The aim is to identify the pressure for which Na4PNF2 (P3m1) exhibits a lattice parameter a of 3.59 Å within 0.01 Å. The calculations employ PBE as implemented in VASP 6.6.1. Runs could be performed exclusively at 0, 3, 6 and 9 GPa, and no intermediate settings were considered.

We begin at 3 GPa, which gives 3.71 Å.

The current value is too high. As pressure usually shortens the lattice parameters, the appropriate next setting is 9 GPa, for which the calculation returned 3.60 Å. The value thus meets the target of 3.59 Å within the stated tolerance, and the search ends here after two runs.